We search 9 crystals of space group Cmm2 for a formation energy of -2.4546 eV/atom, within 0.1000 eV/atom. One candidate is calculated at a time, with PBE in Quantum ESPRESSO 7.5.

Known mean atomic mass of each candidate:

| candidate | mean atomic mass (u) |
|---|---|
| Ti2Ta2CN | 80.6 |
| TiTa2NbO8 | 52.6 |
| Nb3W4Mo | 138.8 |
| TiNbMo2O8 | 38.4 |
| Al3InSb2As2 | 73.6 |
| HfTiW2O8 | 60.2 |
| HfTiNb2O8 | 45.0 |
| HfTiTa2O8 | 59.7 |
| HfTiV2O8 | 38.0 |

The search relies on a rule for crystals of space group Cmm2. From earlier results, those with a higher mean atomic mass mostly show a higher formation energy.

Candidate 1 is HfTiNb2O8, with a result of -2.8643 eV/atom. This falls short. The next candidate, TiTa2NbO8, has a higher mean atomic mass of 52.6 u. Its result is -2.6971 eV/atom. Linear estimate: a mean atomic mass of about 63.6 u. Nearest remaining candidate: HfTiW2O8 (60.2 u). Result: -2.4637 eV/atom. This is the one that was looked for. The search stops after three runs.